Which of these 10 crystals with the hcp structure has a density of states near the Fermi level of 1.88 states/eV per atom, within 0.06 states/eV per atom? We calculate the density of states near the Fermi level for one candidate at a time, using rSCAN in GPAW.

The table below lists the mean nearest-neighbour distance for each candidate, taken from earlier calculations.

```
candidate  mean nearest-neighbour distance (Å)
Y                                       3.5555
Mg                                      3.1524
Ti                                      2.8630
Rh                                      2.6879
Zn                                      2.6448
Ru                                      2.6390
Be                                      2.2146
Hf                                      3.1237
Al                                      2.8261
Zr                                      3.1788
```

Earlier results for crystals with the hcp structure show that those with a larger mean nearest-neighbour distance mostly have a higher density of states near the Fermi level. We use this to guide our choice.

The first candidate is Hf, which gives 0.67 states/eV per atom.

To bring the value up, we go to a crystal with a larger mean nearest-neighbour distance: Y, at 3.5555 Å. This gives 1.89 states/eV per atom.

This crystal meets the target of 1.88 states/eV per atom, so no more candidates need to be checked. In total the search took two runs.